### Setting the pressure to match a wanted volume per atom for TiSiO4 (R-3m)

At what pressure does TiSiO4 (R-3m) reach a volume per atom of 20.3 Å³, to within 0.1 Å³? To find out, we run PBE calculations in VASP at several settings. You can choose from 0, 2, 4 and 8 GPa. Other settings cannot be run.

To begin, we calculate at 0 GPa. The result is 20.6 Å³. The result so far is too high. Since pressure lowers the volume per atom, the next run moves to 2 GPa, which gives 20.2 Å³. The result falls within the tolerance, which completes the search.